### Tuning the mean nearest-neighbour distance of PtSnS4 (C2/m) by strain along [001] under uniaxial stress

For PtSnS4 (C2/m), we search for the strain along [001] under uniaxial stress that gives a mean nearest-neighbour distance of 2.437 Å within 0.001 Å. The runs use PBE+D3(BJ) in VASP 6.6.1. Calculations are available only at -1.5, 0, +1.5 and +3 %.

We start at 0 %. This gives 2.446 Å.

The current result is too high. It is known that stretching a crystal usually moves its atoms apart. The search therefore moves to -1.5 %, which gives 2.437 Å.

The target is reached within the tolerance. In total, two runs were made.